Search across 10 crystals of space group R-3m that contain chlorine. Target maximum atomic spin moment: 4.458 μB ± 0.100 μB. Each candidate is run with PBEsol in VASP 6.6.1. For each candidate, mean nearest-neighbour distance is already known from earlier calculations:

```
candidate     mean nearest-neighbour distance (Å)
Cr2SbCl                                     2.714
CsNiCl3                                     2.608
CsMnCl3                                     2.718
Cs4MnAs2Cl12                                2.645
Cs4NiAs2Cl12                                2.596
K3NaCuCl6                                   2.644
K4VBiCl12                                   2.661
K3NaFeCl6                                   2.657
CsCoCl3                                     2.621
K3NaCrCl6                                   2.675
```

Earlier results on crystals of space group R-3m that contain chlorine show a trend: where mean nearest-neighbour distance is larger, maximum atomic spin moment is mostly larger. Candidates are chosen with this in mind. Run 1, CsNiCl3: 1.382 μB. This lies below the target. A crystal with a larger mean nearest-neighbour distance is tried next: K3NaCrCl6, at 2.675 Å. The result is 3.588 μB. The last two points, joined by a straight line, reach the target at mean nearest-neighbour distance ≈ 2.701 Å. Next Cr2SbCl (2.714 Å): 3.695 μB. The result is below target, so CsMnCl3, with a larger mean nearest-neighbour distance of 2.718 Å, is next. It gives 4.422 μB. Target met. This crystal ends the search after four runs.